### Which of the crystals that contain nickel comes closest to the wanted Young's modulus

Which of 12 crystals that contain nickel has a Young's modulus of 266 GPa, within 5 GPa? To find out, we calculate the Young's modulus for one candidate after another with PBEsol in VASP.

We start from the volume per atom of each candidate, which earlier calculations provide, as shown in the following table.

```
candidate,structure,volume per atom (Å³)
Ga3NiRu2,P-3m1,12.897
Ni3Ge,Cu3Au type,10.958
MgTiNi2Bi2,R3m,18.745
Al3NiIrRu,P3m1,12.800
LiNiO2,P4/mmm,7.698
NiB,CsCl type,7.738
NbGaNi2,Heusler,12.884
LuNi2B2C,I4/mmm,10.271
FeNi6Pt,Fm-3m,11.191
Ni2SiGe,P2_1/m,12.479
NbNi3,P6_3/mmc,11.871
Ni2AsP,P-6m2,13.005
```

For crystals that contain nickel, earlier results suggest that the volume per atom and the Young's modulus mostly move in opposite directions, so those with a larger volume per atom tend to have a lower Young's modulus. This guides the choice.

A first calculation for Ga3NiRu2 gives a Young's modulus of 235 GPa. Below target. The next choice is FeNi6Pt, with a smaller volume per atom of 11.191 Å³. Its result is 269 GPa. This crystal therefore fulfils the search, which ends after two runs.